The task: find which of 8 crystals that contain phosphorus reaches an effective electron mass of 0.327 mₑ, within 0.010 mₑ, calculating one candidate at a time with PW91 in GPAW. Before these calculations, all structures had been relaxed with PBEsol. Known values of minimum direct gap from earlier calculations:

```
candidate	minimum direct gap (eV)
AlGa2As2P (I-4m2)	1.4
Ga3AsP2 (P3m1)	1.3
Li2TaPO6 (R3)	3.9
Al3PN2 (Cmc2_1)	2.6
GaB2P3 (I-4m2)	0.6
Al4Ga4As5P3 (Pm)	1.1
GaIn3P4 (P-43m)	0.8
Al2AsP (R3m)	2.2
```

Earlier results for crystals that contain phosphorus show that those with a larger minimum direct gap mostly have a larger effective electron mass. This guides the choice.

The first result, for GaIn3P4, is 0.066 mₑ. Too low. Moving to a larger minimum direct gap, the next candidate is Ga3AsP2 (1.3 eV), which yields 0.092 mₑ. The value is too low, so Al2AsP is tried next for its larger minimum direct gap of 2.2 eV. It gives 0.317 mₑ. The search therefore ends here with the crystal sought.